### Tl2Ni3S2 (R-3m): search over biaxial strain in the (10-10) plane for a target volume per atom

The question was at which biaxial strain in the (10-10) plane the volume per atom of Tl2Ni3S2 (R-3m) came to 16.45 Å³, within 0.05 Å³. This was answered by PBEsol calculations in VASP. Runs were possible only at -3, -1.5, 0, +1.5 and +3 %.

First run at -3 %: 16.15 Å³. The value so far was too low. Since stretching a crystal usually gives it more volume, the next run used -1.5 %, on the side this pointed to, and gave 16.36 Å³. Since the last step had not gone far enough, the next run went further, to 0 %, and gave 16.59 Å³. Neither -1.5 % nor 0 % gave a result within the tolerance, although the target of 16.45 Å³ fell between them and no setting lay between the two. The nearest result was 16.36 Å³, from -1.5 %. Interpolating linearly between them gave an estimate of about -0.9 %.